For MgHgS2 (R3m), which biaxial strain in the (0001) plane gives a density of 5.049 g/cm³, within 0.020 g/cm³? I find out by running PET-MAD-S 1.6 calculations in UPET. Keep in mind that the calculations cover just -3, -1.5, 0, +1.5 and +3 %. Values in between were not computed.

The first calculation is at +3 %. It gives 4.765 g/cm³. The current result is too low. I use the fact that stretching a crystal usually lowers its density to choose the side, and run 0 %. The result is 4.922 g/cm³.

By a straight line through the two most recent points, the target lies at about −2.4 %. At −3 %, the closest setting I can use, I get 5.096 g/cm³. I fit a straight line to the last two runs and read off about −2.2 %. The run at −1.5 %, the nearest available setting, gives 5.008 g/cm³. Neither −3 % nor −1.5 % gives a result within the tolerance, although they are neighbours and 5.049 g/cm³ lies between their results. There is no setting in between to try. The closest is −1.5 %, at 5.008 g/cm³, and a straight line between the two results suggests about −2.2 %.